At what thickness of a film with (0001) faces does the mean nearest-neighbour distance of Al3Ni2 (P-3m1) come to 2.442 Å, within 0.001 Å? I answered this with MEAM calculations in LAMMPS 22 Jul 2025. The calculations were limited to the settings 4.9, 9.8, 14.8 and 19.7 Å. Any answer therefore refers to one of these values rather than to a point in between.

The search began with a run at 9.8 Å, giving 2.436 Å. As the value is too low and the right direction is not yet known, the next run was at 19.7 Å. It gives 2.446 Å. Since the target falls between the values at 9.8 Å and 19.7 Å, I tried 14.8 Å, which lies between them, and it gives 2.442 Å. This is within the tolerance, so the search ended here.